**Selecting from point defects in crystals that contain gold by change in volume per atom**

The candidates are 12 point defects in crystals that contain gold. The goal is a change in volume per atom of -0.52 %, within 0.08 %. Each candidate is calculated separately with EAM in LAMMPS. Earlier calculations provide the starting data. The table lists the distance to the site's neighbours for each candidate.

```json
[
  {"candidate": "Au3Pt", "crystal structure": "Cu3Au type", "defect": "Ni-doped, cell of 32 atoms", "mean distance to neighbours (Å)": 2.8272},
  {"candidate": "NiAgAuPd", "crystal structure": "Cm", "defect": "16.7% Cu", "mean distance to neighbours (Å)": 2.7441},
  {"candidate": "AuPt", "crystal structure": "R-3m", "defect": "Ni-doped, cell of 32 atoms", "mean distance to neighbours (Å)": 2.7876},
  {"candidate": "AuPd", "crystal structure": "R-3m", "defect": "25% Pt, +1% biaxial strain in the (0001) plane", "mean distance to neighbours (Å)": 2.8158},
  {"candidate": "Au2Pb", "crystal structure": "Imma", "defect": "Cu-doped, +2.4% biaxial strain in the (110) plane, cell of 36 atoms", "mean distance to neighbours (Å)": 2.7785},
  {"candidate": "Ag6Au7", "crystal structure": "R-3m", "defect": "Pb-doped, cell of 52 atoms", "mean distance to neighbours (Å)": 3.2118},
  {"candidate": "CuAu7", "crystal structure": "Fm-3m", "defect": "Pt-doped, cell of 32 atoms", "mean distance to neighbours (Å)": 2.8602},
  {"candidate": "Au4Pt", "crystal structure": "R-3m", "defect": "Pb-doped, cell of 35 atoms", "mean distance to neighbours (Å)": 3.0149},
  {"candidate": "Ni7Au", "crystal structure": "Fm-3m", "defect": "Co-doped, cell of 32 atoms", "mean distance to neighbours (Å)": 2.4910},
  {"candidate": "AgAu", "crystal structure": "R-3m", "defect": "Cu-doped, cell of 32 atoms", "mean distance to neighbours (Å)": 2.8308},
  {"candidate": "Ag3Au", "crystal structure": "P6_3/mmc", "defect": "Pd-doped, cell of 24 atoms", "mean distance to neighbours (Å)": 2.8677},
  {"candidate": "TiAu4", "crystal structure": "I4/m", "defect": "Cu-doped, cell of 30 atoms", "mean distance to neighbours (Å)": 2.8658}
]
```

In earlier results for point defects in crystals that contain gold, the distance to the site's neighbours and the change in volume per atom mostly rise together. Candidates with a larger distance to the site's neighbours are therefore expected to have a larger change in volume per atom. This guides the choice.

The search begins with Pb-doped Au4Pt, which gives a change in volume per atom of 2.77 %.

The target is lower than this result. The next choice is NiAgAuPd with 16.7% Cu, whose distance to the site's neighbours is smaller, at 2.7441 Å. It gives -0.61 %.

A linear estimate from the last two results points to a distance to the site's neighbours of about 2.7513 Å. The closest remaining candidate is Cu-doped Au2Pb, with 2.7785 Å. Its result is -0.51 %.

This crystal meets the tolerance. The search among candidates is complete.